**Finding the shear strain between [001] and [110] for a set mean nearest-neighbour distance in Sc2Si2O7 (Fd-3m)**

Runs with r2SCAN in VASP determine the shear strain between [001] and [110] at which Sc2Si2O7 (Fd-3m) has a mean nearest-neighbour distance of 1.8257 Å, within 0.0010 Å. Only the settings 0, +2.25, +4.5 and +6.75 % are available for this search.

The search begins at 0 %, which yields 1.8448 Å.

The first result, from a setting at the end of the range, lies above the target. The remaining settings all lie on one side, and the search picks +2.25 % from them. This run returns 1.8377 Å.

A straight line through the two latest results meets the target near +6.1 %. The closest available setting is +6.75 %, which gives 1.8255 Å.

This lies within the tolerance, so the search stops here.